For Si5Sn (Imm2), I searched for the pressure that gives a volume per atom of 22.62 Å³ within 0.02 Å³, using calculations with MACE-MPA-0 in MACE 0.3.16. My calculations are limited to the settings 0, 0.5, 1 and 1.5 GPa.

For a starting point I chose 0 GPa. This gave 22.76 Å³. Because pressure lowers the volume per atom, and my value was too high, I tried 0.5 GPa next and obtained 22.62 Å³. Because this result is within the tolerance of the target, I did not need any further runs.